For FeNi (P4/mmm), we look for the strain along [001] under uniaxial stress that brings the transverse strain to -0.722 %, allowing a tolerance of 0.080 %. Each run is an r2SCAN-L calculation in VASP 6.6.1. Only the following settings can be computed: -2.4, -1.2, +1.2 and +2.4 %.

We start with -1.2 % and obtain 0.398 %. The result is too high. Physics helps with the next choice here: a crystal that is stretched in one direction usually shrinks across it. Following this, we move to +1.2 %, which gives -0.384 %. If we draw a straight line through the last two results, it meets the target near +2.2 %. We therefore run at +2.4 %, the closest available setting, and obtain -0.752 %. This is within the tolerance, so the search ends here.